A computational search of crystals that contain molybdenum for a specified mean nearest-neighbour distance

Using PBEsol in the unnamed plane-wave code, we calculate the mean nearest-neighbour distance of 9 crystals that contain molybdenum in sequence until one reaches 2.1370 Å within 0.0200 Å. For all candidates, the mean atomic mass is available beforehand:

```
candidate	mean atomic mass (u)
TaMo5 (P4/mmm)	110
Na2MoO4 (spinel)	29
Nb2MoN3 (P-6m2)	54
AlRu2Mo (Heusler)	81
AlMo3 (Pm-3n)	79
TiMo3CN3 (P3m1)	49
Ta2NbMoC3 (Pm)	84
WMo2 (Fmmm)	125
V3Mo (Cmcm)	62
```

Earlier results for crystals that contain molybdenum show that a higher mean atomic mass mostly goes with a larger mean nearest-neighbour distance, which guides the choice of candidates. Starting with Na2MoO4, we obtain a mean nearest-neighbour distance of 1.9498 Å. Too low: the next candidate needs a higher mean atomic mass. Nb2MoN3, at 54 u, yields 2.1923 Å. Drawing a straight line through the last two results suggests a mean atomic mass near 48 u. The nearest remaining candidate is TiMo3CN3 (49 u), giving 2.1322 Å. This is the crystal sought, and the search ends after three runs.